The minimum direct gap of AlGaAsP (P3m1) depends on the biaxial strain in the (0001) plane. The setting at which it reaches 1.00 eV, within 0.01 eV, is located here by calculations with LDA in GPAW with local orbitals. Structural relaxation preceded these calculations and was carried out with PBEsol. Only the settings -1, -0.5, 0, +0.5 and +1 % are accessible to calculation.

The search begins at +0.5 %, where the value obtained is 1.07 eV. Being too high, this value calls for a second run, since the direction of change cannot be inferred from one result. At +1 % the value is 1.00 eV. The result is thus close enough to the target, and the search is complete after two runs.